Calculations with PBEsol, run in VASP, are used to find the pressure at which LuPO4 (I4_1/amd) has a maximum zone-centre phonon frequency without LO shift of 1075 cm⁻¹ to within 3 cm⁻¹. The choice of setting is confined to 0, 3, 6 and 12 GPa.

The first run, at 12 GPa, gives 1104 cm⁻¹.

The search began at one end of the range, where the value came out too high. Moving to the only side left, 3 GPa gives 1058 cm⁻¹.

The straight line through the two most recent runs meets the target at about 6.3 GPa. At 6 GPa, the nearest setting, the result is 1074 cm⁻¹.

This is within the tolerance, so the search ends.